We search 11 crystals of space group Cm that contain phosphorus for one with a density of 3.71 g/cm³. A deviation of up to 0.07 g/cm³ is accepted. Each candidate is calculated in turn with PET-OMAD-S in UPET. The following table gives one known value per candidate, the mean atomic mass.

| candidate | mean atomic mass (u) |
|---|---|
| Al4Ga4P7N | 38.60 |
| GaB5P6 | 25.80 |
| In4B2Sb2AsP3 | 74.36 |
| In5AsP4 | 77.29 |
| B4As3P | 37.37 |
| Al2Ga3InP6 | 46.98 |
| Al2Ga3As2P3 | 50.59 |
| GaAlP2 | 39.66 |
| Al3Ga2Sb2As2P | 64.47 |
| Al5AsP4 | 33.37 |
| B6AsP5 | 24.55 |

Earlier results for crystals of space group Cm that contain phosphorus show a pattern. Those with a higher mean atomic mass mostly have a higher density. This guides our choice among them.

Al3Ga2Sb2As2P is the first candidate. It gives a density of 4.37 g/cm³.

The value lies above the target. So the next candidate should have a lower mean atomic mass. We take Al2Ga3As2P3, whose mean atomic mass is 50.59 u. The result is 3.96 g/cm³.

A straight line through the last two results puts the target at a mean atomic mass of about 42.13 u. Among the remaining candidates, GaAlP2 comes nearest, at 39.66 u. It gives 3.25 g/cm³.

By a straight line through the last two results, the target lies near a mean atomic mass of 46.74 u. We take Al2Ga3InP6, whose mean atomic mass of 46.98 u is closest among those left. It gives 3.70 g/cm³.

The result lies within the tolerance. So this is the crystal sought.